### Searching crystals that contain oxygen for a target band gap

The task is to find, among 13 crystals that contain oxygen, a crystal with a band gap of 1.461 eV, to within 0.090 eV. Each candidate is calculated separately with SCAN in VASP.

Previous calculations provide the formation energy of each candidate. The table lists them.

```
candidate                  formation energy (eV/atom)
Ba2ZrSnO6 (P4/mmm)                              −3.11
ZrHfSi2O8 (I-4m2)                               −3.53
MgZn2CdO4 (Pm)                                  −1.81
WO3 (P-42_1m)                                   −2.29
TaCdO3 (cubic perovskite)                       −2.19
SrAl2SnO6 (I-42m)                               −2.77
Ba2HfTiO6 (P4/mmm)                              −3.62
SrTiAl2O6 (I-42m)                               −3.17
Sn2SO5 (C2/m)                                   −1.49
YAlO3 (P3m1)                                    −3.36
SnO2 (rutile)                                   −1.93
KNbO3 (Amm2)                                    −2.73
Sr4Sb2O (I4/mmm)                                −1.77
```

The search is guided by earlier results for crystals that contain oxygen: where the formation energy is higher, the band gap is mostly smaller.

Starting with SrTiAl2O6, we get 1.689 eV. Since the value is above the target, the next choice is Ba2ZrSnO6, whose formation energy is higher at −3.11 eV/atom. The result is 2.962 eV. Against expectation, Ba2ZrSnO6 moved the result away from the target. The formation energy alone does not decide, and the search continues. Since the value is above the target, the next choice is TaCdO3, whose formation energy is higher at −2.19 eV/atom. The result is 0.000 eV. The last two results, joined by a straight line, point to a formation energy near −2.64 eV/atom. Running KNbO3, whose formation energy of −2.73 eV/atom is the nearest among those left, gives 2.271 eV. We need a lower value and therefore a higher formation energy. The next candidate, WO3 (−2.29 eV/atom), yields 1.513 eV. The search ends with this crystal, which meets the target after five runs.